### Search over biaxial strain in the (0001) plane for a given maximum zone-centre phonon frequency without LO shift of ZnCdO2 (P3m1)

Task: set the biaxial strain in the (0001) plane so that the maximum zone-centre phonon frequency without LO shift of ZnCdO2 (P3m1) is 582.7 cm⁻¹, within 1.0 cm⁻¹. Method: LDA. Program: CP2K. The available settings are -2.25, -1.5, -0.75 and 0 %. No other setting can be run.

At 0 %, the first run gives 561.1 cm⁻¹.
The first run used a setting at one end of the range. Its value was too low. Only settings on one side remain. The next run uses −1.5 %. It gives 577.0 cm⁻¹.
A straight line through the last two runs reaches the target at about −2.04 %. The nearest available setting is −2.25 %. It gives 582.8 cm⁻¹.
The result is close enough to the target. No further run is needed.